The question was at which pressure the lattice parameter a of Y2BrNF2 (P-6m2) came to 3.8735 Å, within 0.0020 Å. This was answered by LDA calculations in Quantum ESPRESSO. The runs were limited to 0, 1.5, 3 and 4.5 GPa. No other settings were possible.

Started at 0 GPa. Result: 3.8866 Å.
So far the result was too high. It is known that pressure usually shortens the lattice parameters. On that basis 3 GPa was chosen next. It gave 3.8610 Å.
Fitting a straight line to the last two runs gave about 1.5 GPa. The closest setting on hand, 1.5 GPa, was run next and gave 3.8733 Å.
This result was close enough to the target of 3.8735 Å, within the tolerance, and the search was finished.

The runs were as follows, in the order they were done.

\begin{tabular}{lr}
\hline
pressure (GPa) & a (Å) \\
\hline
0 & 3.8866 \\
3 & 3.8610 \\
1.5 & 3.8733 \\
\hline
\end{tabular}